This search targets a uniaxial stress of −0.624 GPa (within 0.100 GPa) for Hg2TeS (P3m1), varying the strain along [0001] under uniaxial stress. All runs use PBEsol in GPAW. Runs can be performed at -2, -1, +1 and +2 %, but not at any intermediate setting.

At +1 %, the first result is 0.606 GPa. The result so far is too high. Since more stretching needs more tensile stress, we move to −1 %, which gives −0.595 GPa. This matches the target of −0.624 GPa within the tolerance, so the search ends.